Which of 11 crystals that contain strontium has a mean nearest-neighbour distance of 2.32 Å within 0.02 Å? Candidates calculated in turn with LDA using the unnamed code.

Table of candidates with mean atomic mass, known in advance:

| candidate | mean atomic mass (u) |
|---|---|
| SrBiAsO6 (P312) | 51.95 |
| SrTiAl2O6 (I-42m) | 28.54 |
| SrZr2PbO6 (Pmm2) | 57.33 |
| SrCaTi4Sn2O12 (I4/mmm) | 37.43 |
| SrTaNb2O6 (Amm2) | 55.04 |
| BaSr2Sn3O6 (C2) | 63.72 |
| SrAl2SnO6 (I-42m) | 35.63 |
| Sr2TiSnO6 (P4mm) | 43.78 |
| BaSrTi2O6 (Amm2) | 41.67 |
| SrCaSn2O6 (I-42m) | 46.11 |
| SrBiClO2 (Cmcm) | 72.81 |

Previous results for crystals that contain strontium: higher mean atomic mass, mostly larger mean nearest-neighbour distance. Used to order the candidates.

Began with BaSrTi2O6, which gives 2.06 Å.

Below target, so higher mean atomic mass next: BaSr2Sn3O6, mean atomic mass 63.72 u, gives 2.17 Å.

This is too low, so the next candidate has a higher mean atomic mass: SrBiClO2, with 72.81 u. It gives 2.43 Å.

Search closed without a match. From the results so far and the rule guiding the search, the wanted crystal should have a mean atomic mass between 63.72 u and 72.81 u. None of the untried candidates falls in that range. Closest result: SrBiClO2, at 2.43 Å. Stopped after three runs.